At what biaxial strain in the (0001) plane does the effective hole mass of ZnGeO3 (R3c) reach 2.2 mₑ, within 0.1 mₑ? Calculations with PBEsol in GPAW 26.7.0 are used to answer this. The settings open to calculation are restricted to -2, -1, 0, +1 and +2 %.

Starting at 0 %, one obtains 2.5 mₑ. With the value too high and only one run available, the direction is unknown, and a second run at -1 % returns 2.2 mₑ. That result lies within the tolerance, and the search is complete.